This search looks for the pressure that brings the maximum zone-centre phonon frequency without LO shift of WMoSeS3 (P3m1) to 451.2 cm⁻¹ within 0.4 cm⁻¹. All runs use PBE+D3(BJ) in VASP. Runs are possible only at the following settings: 0, 1, 2 and 3 GPa.

Starting at 0 GPa, the calculation gives 442.5 cm⁻¹. Too low at the extreme setting means the remaining settings are all on one side. The next run uses 2 GPa and returns 448.4 cm⁻¹. A straight line through the last two runs reaches the target at about 2.9 GPa. The nearest available setting is 3 GPa, which gives 451.1 cm⁻¹. That is close enough to 451.2 cm⁻¹, and the search stops after three runs.